### A target shear modulus among crystals that contain tungsten

Calculations with PBEsol in the unnamed code are run on one candidate at a time to find which of 13 crystals that contain tungsten has a shear modulus of 149.59 GPa, within 8.00 GPa. For each candidate, the formation energy is already available from earlier calculations and is collected in the table that follows.

```
candidate   structure  formation energy (eV/atom)
NbW3           P4/mmm                      -0.061
IrW7             Pm-3                       0.014
VWC             I-4m2                      -0.229
Ti2Pd3WGe3       Amm2                      -0.496
WMoSiGe          P3m1                      -0.123
TiAgRuW          P4mm                       0.033
WPbSe4         I4_1/a                      -0.174
NbWSi3Ge         P4mm                      -0.436
Co2AgW         P4/mmm                       0.433
WC            WC type                      -0.249
PtWSi            Pnma                      -0.343
TaW2CN2         P-6m2                      -0.679
TiNiWMo         F-43m                      -0.059
```

In earlier results for crystals that contain tungsten, a lower shear modulus mostly appears together with a higher formation energy, and the search used this relation to decide which candidates to calculate.

Calculating WC first yields a shear modulus of 297.74 GPa.

The result is too high. A crystal with a higher formation energy is chosen next, namely Co2AgW, with 0.433 eV/atom, and the calculation gives 61.51 GPa.

Being below the target, this calls for a lower formation energy. The next candidate is therefore IrW7, whose formation energy of 0.014 eV/atom leads to 152.53 GPa.

This crystal is the one that was looked for, and the search stopped here.